This section finds the shear strain between [100] and [001] giving TiCu (P4/nmm) a minimum optical phonon frequency of 166 cm⁻¹, within 1 cm⁻¹, using PET-OMAD-S calculations in UPET. No runs are provided outside the set 0, +1.5, +3 and +4.5 %.

A first calculation at 0 % gives 176 cm⁻¹.

+1.5 % is run second. The first run used an extreme setting and gave too high a value, which leaves only settings on one side. The value for +1.5 % is 174 cm⁻¹.

The previous step was too small. Going further, to +3 %, gives 170 cm⁻¹.

The last two runs, joined by a straight line, give an estimate of +4.5 %. At +4.5 %, the nearest setting available, the result is 166 cm⁻¹.

This is within the tolerance, and the search ends.